At what biaxial strain in the (001) plane does the in-plane stress of Sr2TiSnO6 (Fm-3m) reach 6.6 GPa, to within 0.7 GPa? We answer this with calculations using PBEsol in VASP. The settings at which a run can be made are -2, -1, +1 and +2 %, and none besides.

Starting at +1 %, the result is 3.4 GPa.
It is known that more stretching needs more tensile stress. With the present result too low, that points us towards +2 %, and the calculation there gives 6.4 GPa.
The value is now close enough to 6.6 GPa, and no further runs are needed.